## Step by step: screening crystals of space group P3m1 for their minimum direct gap

Using HSE06 in VASP, we calculate the minimum direct gap of one candidate at a time, looking among 11 crystals of space group P3m1 for one that gives 1.906 eV within 0.100 eV. Before these calculations, the crystal structures had been relaxed with a different method, PBEsol. Here is the mean atomic mass of each candidate, known before the search begins.

| candidate | mean atomic mass (u) |
|---|---|
| Al4Ga2As5P | 54 |
| Al2GaSb2As | 74 |
| Al3In3AsP5 | 55 |
| HgZnTe2 | 130 |
| SiGeSn2 | 85 |
| Al3Ga3AsP5 | 43 |
| Ge2SnSe3 | 83 |
| Al2Ga2Sb3P | 74 |
| Mg2SeS | 40 |
| Al2InP3 | 44 |
| AlGa2As2P | 58 |

When we look at earlier results for crystals of space group P3m1, a higher mean atomic mass tends to go with a smaller minimum direct gap. That gives us a sensible way to choose.

Our first calculation is for Mg2SeS, with a result of 3.889 eV.

To bring the value down toward the target, we try SiGeSn2, with a higher mean atomic mass of 85 u. The result is 0.309 eV.

If the mean atomic mass and the result were linked by a straight line, the target would sit at about 65 u. We choose AlGa2As2P, whose mean atomic mass of 58 u is closest, and get 1.990 eV.

We are now close enough to the target of 1.906 eV, and this crystal is the one we wanted.